Among 12 crystals that contain oxygen, I looked for one with a transverse speed of sound of 4.2 km/s, within 0.1 km/s, calculating one at a time with optPBE-vdW in VASP 6.6.1. For each candidate, the volume per atom is known from previous calculations:

```
candidate          structure  volume per atom (Å³)
InCuO2                  R-3m                  14.4
SrAgO2                P4/mmm                  15.4
BaSiO3      cubic perovskite                  11.2
BaO                rock salt                  21.7
CO                 rock salt                   8.1
CuScO2                  R-3m                  13.2
ScIn2Cu3O6              C2/m                  14.0
Sc2InCu3O6              C2/m                  13.6
PbO                rock salt                  18.4
TaNbBi2O8                 P2                  13.7
SrO                rock salt                  17.6
KLiTa2O6               Fm-3m                  12.8
```

For crystals that contain oxygen, previous results suggest that the volume per atom and the transverse speed of sound mostly move in opposite directions. Candidates with a larger volume per atom should therefore have a lower transverse speed of sound, and I chose on that basis.

Starting with BaSiO3, I got a transverse speed of sound of 4.4 km/s. Too high, so I picked KLiTa2O6, whose volume per atom of 12.8 Å³ is larger. Its result was 4.2 km/s. Since this is within the tolerance, this crystal is the answer, found after two runs.